## Identification of a crystal with a specified formation energy among crystals that contain silver

Calculations with PBE+U in VASP were run one candidate at a time to find which of 11 crystals that contain silver gives a formation energy of −2.25 eV/atom within 0.05 eV/atom. The candidates and their known mean atomic mass were as follows.

\begin{tabular}{lrr}
\hline
candidate & structure & mean atomic mass (u) \\
\hline
TiMnAgO4 & Pnma & 39 \\
VFe2Ag3O6 & C2/m & 49 \\
K2NiAgF6 & Fm-3m & 36 \\
Ti2Mn6AgO13 & R-3 & 34 \\
NaFe2AgF7 & Imma & 34 \\
AlCoAg2F7 & Imma & 40 \\
GdAg3Br6 & R-3 & 96 \\
NaCoAgO2 & C2/m & 44 \\
V5Ag7O12 & C2 & 50 \\
VAg2O3 & P2\_1/c & 52 \\
ScCoAg2F7 & Imma & 41 \\
\hline
\end{tabular}

For crystals that contain silver, earlier results indicated that the formation energy was mostly higher where the mean atomic mass was higher. The search made use of this.

V5Ag7O12 was calculated first. Its formation energy came out at −1.34 eV/atom. With the result too high, the search moved to a lower mean atomic mass: Ti2Mn6AgO13 (34 u), which gave −2.25 eV/atom. This crystal satisfied the criterion, and the search was closed.